I searched 12 crystals of the Cu3Au type for a degree of spin polarisation near the Fermi level of 42.6 %, allowing 2.0 %. The calculations were made with AM05 in VASP 6.6.1, one candidate after another.

Each candidate's mean atomic mass, known in advance, is given below:

| candidate | mean atomic mass (u) |
|---|---|
| MnPt3 | 160.0 |
| Mn3Ge | 59.4 |
| MnNi3 | 57.8 |
| TiCo3 | 56.2 |
| Co3Pt | 93.0 |
| Co3Ir | 92.3 |
| GaNi3 | 61.5 |
| NiPt3 | 161.0 |
| FeNi3 | 58.0 |
| V3Zn | 54.6 |
| Ni3Pt | 92.8 |
| Ti3Mn | 49.6 |

Among crystals of the Cu3Au type, a higher mean atomic mass has mostly gone together with a higher degree of spin polarisation near the Fermi level in earlier results, and this guided the search.

1. The first candidate was Co3Ir, for which the degree of spin polarisation near the Fermi level came out as 6.2 %.
2. That is too low, so I took a crystal with a higher mean atomic mass next: MnPt3, with a mean atomic mass of 160.0 u. It gave 29.6 %.
3. This value is too low. A higher mean atomic mass was called for, so I chose NiPt3, at 161.0 u, which gave 43.5 %.

This crystal is therefore the one sought, found after three runs.